At which strain along [001] under uniaxial stress does the density of Nb2Co2SiGe (P-4m2) reach 7.187 g/cm³, within 0.006 g/cm³? Calculations with MACE-MPA-0 in MACE answer this. We can run at -2.4, -1.2, 0, +1.2 and +2.4 %. No other settings are possible.

The first run, at 0 %, gives 7.214 g/cm³.

The value so far is too high. We know that stretching a crystal usually lowers its density. This points to +1.2 % as the next setting. It gives 7.185 g/cm³. This is close enough to the target of 7.187 g/cm³. The search is complete.